At which pressure does Sr2HfSnO6 (C2/m) have a lattice parameter c of 5.781 Å, within 0.002 Å? Calculations with optB88-vdW in CP2K 2026.2 provide the answer. The calculations can only be run at the following settings: 0, 1.5, 3 and 4.5 GPa.

The first run, at 0 GPa, gives 5.826 Å. As pressure usually shortens the lattice parameters, and the present value is too high, the search moves towards 3 GPa. With this setting we obtain 5.795 Å. Drawing a straight line through the last two results, we expect the target near 4.4 GPa. We run the closest available setting, 4.5 GPa, and obtain 5.780 Å. With this value inside the tolerance, the search is complete after three runs.